At what biaxial strain in the (001) plane does the mean nearest-neighbour distance of K2LiVS4 (Fddd) come to 2.4534 Å (within 0.0004 Å)? To find out, we ran PBEsol calculations in VASP 6.6.1. Runs can only be done at the following settings: -2, -1, 0, +1 and +2 %.

We start at +1 % and get 2.4520 Å. We know that stretching a crystal usually moves its atoms apart. With the current value too low, that points toward +2 %, which comes out at 2.4532 Å. That lands within the tolerance, so we are done after two runs.